### Searching films that contain zinc for a wanted ionisation energy

Question: which of these 10 films that contain zinc reaches an ionisation energy of 5.929 eV, within 0.030 eV? We answer it with PBE+D3 in VASP 6.6.1, one candidate per run. Before these calculations, the structures were relaxed with a different method, PBEsol.

The table below shows the band gap for each candidate. These values come from earlier calculations.

| candidate | crystal structure | film | band gap (eV) |
|---|---|---|---|
| ZnS(10-10) | wurtzite | 6.6 Å | 2.4 |
| MgZnHgTe3(11-20) | P3m1 | 9.0 Å | 1.5 |
| Zn2NCl(010) | Pna2_1 | 10.9 Å | 2.2 |
| Zn3CdO4(11-20) | P3m1 | 8.2 Å | 1.0 |
| MgZnO2(11-20) | P3m1 | 9.8 Å | 2.1 |
| Zn2CdHgS4(010) | Cm | 7.9 Å | 1.9 |
| ZnGeN2(11-20) | R3m | 9.5 Å | 0.3 |
| Zn2CdTe2Se(11-20) | P3m1 | 8.5 Å | 1.7 |
| ZnSnTeC(11-20) | R3m | 7.6 Å | 0.5 |
| HgZnTe2(11-20) | R3m | 4.4 Å | 1.7 |

We use a trend from earlier results. In films that contain zinc, a larger band gap usually comes with a higher ionisation energy. First we calculate MgZnHgTe3(11-20). Its ionisation energy is 5.255 eV. The result is too low. Next comes a crystal with a larger band gap. We take ZnS(10-10) (2.4 eV) and get 5.924 eV. The search ends here, after two runs. This is the crystal we looked for.